Using PBE in VASP, I searched for the pressure at which the calculated lattice parameter c of Sr2TaSnO6 (P4/mmm) equals 8.2642 Å to within 0.0070 Å. Calculations can be carried out only at the following settings: 0, 1.5, 3 and 4.5 GPa.

I began at 0 GPa and obtained 8.3575 Å.

It is known that pressure usually shortens the lattice parameters. As my value so far was too high, I moved to 3 GPa, where the calculation gave 8.2675 Å.

With this value inside the tolerance, I stopped the search after two runs in total.